This search looks for the share of Cd replaced by Ag at which the lattice parameter b of Cd4Te2SeS (Pmm2) comes to 8.084 Å, within 0.030 Å. Each run uses LDA in VASP. Only the values 0, 6.25, 12.5 and 25 % can be sampled in the calculations.

The search begins at 6.25 %, which gives 8.671 Å. The value is too high. A second run, at 25 %, is needed to see which way to go. It gives 8.091 Å. This result lies close enough to the target of 8.084 Å. The search stops after two runs.